## Finding the thickness of a film with (110) faces that gives AlAs (zinc blende) a chosen surface energy

In this part I wanted to find out at which thickness of a film with (110) faces the surface energy of AlAs (zinc blende) reaches 0.846 J/m², within 0.004 J/m². To answer this I ran calculations with r2SCAN in GPAW. The settings available to me were 4, 8, 12.1 and 16.1 Å, and no others.

I started at 4 Å and got 0.685 J/m². Since I had started at one end of the range and the result was too low, I could only move in one direction. I chose 12.1 Å next, and it gave 0.858 J/m². Between 4 Å and 12.1 Å the result passes the target, so I ran 8 Å next. This gave 0.847 J/m². The result is within the tolerance, which ended the search after three runs.

Here are all the runs described above, in the order in which I carried them out.

| thickness (Å) | surface energy (J/m²) |
|---|---|
| 4 | 0.685 |
| 12.1 | 0.858 |
| 8 | 0.847 |